For As3H5O10 (P-1), the share of As replaced by P is varied until the mean nearest-neighbour distance comes to 1.3020 Å within 0.0010 Å, with each run calculated by r2SCAN+D3(BJ) in VASP 6.6.1. For now, the runs are limited to the settings 0, 33.3, 66.7 and 100 %.

At 100 %, the first result is 1.2388 Å. Too low at the extreme setting means the remaining settings are all on one side. The next run uses 33.3 % and returns 1.2989 Å. That step went the right way but not far enough, so the next run is at 0 %. It gives 1.3057 Å. The search ends without a setting that meets the tolerance. Results for the neighbouring settings 0 % and 33.3 % bracket 1.3020 Å, yet both miss it. Closest is 33.3 %, with 1.2989 Å, and linear interpolation places the target near 18 %.

For reference, all runs carried out so far are collected here in the order they were made.

| share replaced (%) | mean nearest-neighbour distance (Å) |
|---|---|
| 100 | 1.2388 |
| 33.3 | 1.2989 |
| 0 | 1.3057 |